For ZrHfO4 (Pc), we seek the biaxial strain in the (001) plane giving a volume per atom of 10.88 Å³, with a tolerance of 0.02 Å³, from PET-OMAD-S calculations carried out in UPET 0.3.1. Calculations are available only at -2.4, -1.6, -0.8 and 0 %.

At 0 %, the first calculation yields 11.07 Å³. The value so far is too high. Since stretching a crystal usually gives it more volume, the next run used -0.8 %, which gave 10.95 Å³. Drawing a straight line through the last two results gives about -1.27 % for the target. At -1.6 %, the nearest setting available, the result is 10.83 Å³. Although 10.88 Å³ falls between the results for the adjacent settings -1.6 % and -0.8 %, neither lies within the tolerance. The closest result is 10.83 Å³, from -1.6 %. A linear estimate between the two places the target at about -1.27 %.